# Screening crystals of space group I4mm that contain oxygen for a wanted shear modulus

The question here is which of 15 crystals of space group I4mm that contain oxygen has a shear modulus of 62 GPa, within 3 GPa. We calculate the shear modulus for one candidate at a time with PBEsol in VASP 6.6.1. For each candidate, the volume per atom is already known from earlier calculations:

\begin{tabular}{lr}
\hline
candidate & volume per atom (Å³) \\
\hline
CdSnO2 & 17.998 \\
ZrHfN2O & 17.282 \\
KNa2AgO2 & 18.218 \\
Na2TlAgO2 & 17.299 \\
HfGeN2O & 15.151 \\
Ti2SnPbO6 & 12.941 \\
LaAlPbO4 & 12.771 \\
AlInO2 & 15.011 \\
BaCa3Sb2O & 27.579 \\
BaLaAlO4 & 13.319 \\
CaLaAlO4 & 11.936 \\
HfTiN2O & 15.481 \\
Ca4SbPO & 23.326 \\
HfTi2N2O & 10.192 \\
BaSr3Sb2O & 31.079 \\
\hline
\end{tabular}

To choose among the candidates, we lean on earlier results for crystals of space group I4mm that contain oxygen. In those, a larger volume per atom mostly came with a lower shear modulus. The first candidate is Ti2SnPbO6, and its shear modulus comes out as 40 GPa. Too low, so the next candidate should have a smaller volume per atom. We take HfTi2N2O (10.192 Å³) and get 134 GPa. From the last two results, a straight line suggests a volume per atom of about 12.298 Å³. Among the remaining crystals, CaLaAlO4 with 11.936 Å³ is closest. It gives 92 GPa. The result is above the target, so we move to a larger volume per atom and try LaAlPbO4, at 12.771 Å³. It gives 62 GPa. The result falls inside the tolerance, so this crystal is the one we were after.